The minimum direct gap of WMoSe4 (Pmmn) as a function of the biaxial strain in the (010) plane

The aim of this part is to find the biaxial strain in the (010) plane at which the minimum direct gap of WMoSe4 (Pmmn) reaches 1.096 eV, to within 0.005 eV, using PBE+D3(BJ) calculations in VASP. Only the settings -0.5, 0, +0.5 and +1 % were available for the runs.

Starting at 0 %, the calculation returns 1.061 eV. This value is lower than the target, and to find out which way to go a second run was made at +1 %, which gives 1.124 eV. A straight line through the last two runs reaches the target at about +0.56 %, so the next run was made at the nearest available setting, +0.5 %, which gives 1.093 eV. This meets the target: at +0.5 % the result is 1.093 eV, after three runs in total.